**Finding the share of Sr replaced by Ba at which SrHg (CsCl type) reaches a target density**

The goal is a density of 8.51 g/cm³ for SrHg (CsCl type), within 0.01 g/cm³, by adjusting the share of Sr replaced by Ba. The runs below were done with LDA in ABINIT. Of all the settings one might want, only 0, 33.3, 66.7 and 100 % can actually be computed.

I started at 0 %, which gives 8.38 g/cm³. The first run used a setting at one end of the range, and its value came out too low. That leaves only the settings on one side, so the next run uses 33.3 %. It gives 8.44 g/cm³. A straight line through the last two runs reaches the target at about 72 %. The nearest available setting is 66.7 %, which gives 8.51 g/cm³. That falls within the tolerance around the target, which ends the search.